This section searches 10 crystals with the zinc-blende structure for one with a band gap of 3.9 eV. A deviation of 0.2 eV is allowed. Each candidate is calculated separately with PBE in FLEUR. A relaxation with LDA was done first. The calculations here use the resulting structures. Each candidate has a known mean atomic mass. These values are given below.

```
candidate	mean atomic mass (u)
BSb	66.3
InAs	94.9
InSb	118.3
BeSe	44.0
TaC	96.5
MgO	20.2
GaP	50.3
LiF	13.0
NiO	37.3
ZnSe	72.2
```

Among crystals with the zinc-blende structure, a higher mean atomic mass mostly goes with a smaller band gap. This is known from earlier results. It helps us choose the next candidate.

For the first run, I chose GaP. Its calculated band gap is 1.5 eV.

The value lies below the target. A crystal with a lower mean atomic mass is therefore next. This is MgO, at 20.2 u. The result is 3.8 eV.

MgO meets the target with 3.8 eV. This took two runs.